# CrNi3 (R-3m): density of states near the Fermi level against biaxial strain in the (0001) plane

Goal: the biaxial strain in the (0001) plane where CrNi3 (R-3m)'s density of states near the Fermi level comes to 1.41 states/eV per atom, within 0.01 states/eV per atom. Calculations are done with PBEsol in VASP 6.6.1. The structures come from an earlier relaxation with PBE. The choice of setting is limited to -3.6, -2.4, -1.2 and 0 %.

Start at 0 %. The result is 1.55 states/eV per atom.
The first run sat at an end of the range. Its value was too high. So only the settings on one side are left. We try −1.2 % next and get 1.51 states/eV per atom.
Draw a straight line through the last two results. It meets the target near −4.2 %. So the next run is at −3.6 %, which gives 1.41 states/eV per atom.
The result is close enough to 1.41 states/eV per atom. The search ends after three runs.